We search 13 crystals of space group C2/m that contain oxygen for one with a band gap of 1.5 eV, within 0.2 eV, and calculate the band gap with r2SCAN+rVV10 in VASP for one candidate at a time. The crystal structures come from an earlier relaxation with PBEsol.

Each candidate comes with a known mean atomic mass, listed below.

| candidate | mean atomic mass (u) |
|---|---|
| YIn2Cu3O6 | 50 |
| La2Ta2O9 | 60 |
| HfSn3O8 | 55 |
| AlInO3 | 38 |
| La4AlCuO8 | 55 |
| La2V2O9 | 40 |
| ScInSi2O7 | 30 |
| Y2O3 | 45 |
| ZrHf2GeO8 | 54 |
| La2Nb2O9 | 47 |
| KNaGa2O4 | 33 |
| La4InCuO8 | 62 |
| BaCa3O4 | 40 |

Among crystals of space group C2/m that contain oxygen, a higher mean atomic mass mostly goes with a smaller band gap, according to earlier results. The search uses this to pick candidates.

1. The search begins with AlInO3. Its band gap is 3.2 eV.
2. The result is too high, so we move to a crystal with a higher mean atomic mass: YIn2Cu3O6, with 50 u. It gives 1.4 eV.

This crystal meets the criterion, and the search closes.